### Determination of the pressure that yields a prescribed lattice parameter b in HfTaGeO6 (Imm2)

For HfTaGeO6 (Imm2), the pressure giving a lattice parameter b of 4.9859 Å within 0.0050 Å is searched for, using PET-OMat-S as implemented in UPET. The settings considered here are restricted to 0, 5, 10 and 15 GPa.

At 0 GPa, a value of 5.0202 Å is obtained. It is known that pressure usually shortens the lattice parameters. With the current value too high, the calculation was therefore repeated at 10 GPa, which yielded 4.9525 Å. A straight line through the last two runs reaches the target at about 5.1 GPa. The nearest available setting, 5 GPa, gives 4.9838 Å. The result is therefore sufficiently close to the target of 4.9859 Å, and no further runs were needed.

In the table below, the runs are reproduced in the order in which they were made.

```
pressure (GPa)   b (Å)
0               5.0202
10              4.9525
5               4.9838
```